**Screening of crystals that contain zirconium for a target volume per atom**

Which of 11 crystals that contain zirconium has a volume per atom of 25.3 Å³, within 0.6 Å³? Candidates were calculated one at a time using MACE-MPA-0+D3(BJ) in MACE. Known values of the mean atomic mass for the candidates are tabulated below.

```
candidate     structure  mean atomic mass (u)
ZrHfO4            I-4m2                  55.6
Ba2ZrTiO6        P4/mmm                  51.0
ZrTiO4             Cmmm                  33.8
ZrHf2S6            C2/m                  71.2
ZrSn3Se8          P-3m1                  89.9
Zr3TiO8            Amm2                  37.5
ZrSiO4             Pmmm                  30.6
Zr3Hf3Si2O16       F222                  46.7
ZrBr4              P2/c                  82.2
SrEuZrHfO6        F-43m                  60.5
Zr2SiGeO8           I-4                  34.3
```

The choice was guided by earlier results for crystals that contain zirconium, among which a higher mean atomic mass mostly went with a larger volume per atom. Run one was done for SrEuZrHfO6 and gave 14.2 Å³. Too low. The next candidate, ZrSn3Se8, had a higher mean atomic mass (89.9 u) and gave 25.5 Å³. This crystal matched the requirement, and the search ended after two runs.